The problem is to find which of 10 crystals of space group I-4m2 that contain sulfur has a formation energy of -0.57 eV/atom, within 0.02 eV/atom. The formation energy is calculated with PBEsol in VASP, for one candidate at a time. For all candidates, the mean atomic mass is known in advance. The values are as follows.

```
candidate   mean atomic mass (u)
Be2Cd3TeS4                    61
BeCd2Te2S                     87
NaLiZnS2                      32
Zn4CdS5                       53
LiMnAgS2                      47
GeBiSbS4                      76
CdSn4S5                       75
Hg2PbSeS2                    125
Hg3Pb2S5                     118
TlAgS2                        94
```

Since earlier results for crystals of space group I-4m2 that contain sulfur show that a higher mean atomic mass mostly accompanies a higher formation energy, we let the mean atomic mass guide the choice.

1. For GeBiSbS4, the first candidate, the formation energy is found to be -0.23 eV/atom.
2. Since the value is too high, the next candidate should have a lower mean atomic mass. We choose LiMnAgS2 (47 u), which gives -0.35 eV/atom.
3. The result exceeds the target. We therefore turn to NaLiZnS2, whose mean atomic mass is lower at 32 u, and obtain -1.03 eV/atom.

Let us summarize the search. Following its rule and the results gathered, one expects the desired crystal to have a mean atomic mass no lower than 32 u and no higher than 47 u. Inspection of the remaining candidates shows that none has a mean atomic mass in this interval, so the search yields no crystal. For comparison, LiMnAgS2 gave the closest value, -0.35 eV/atom, over the three runs carried out.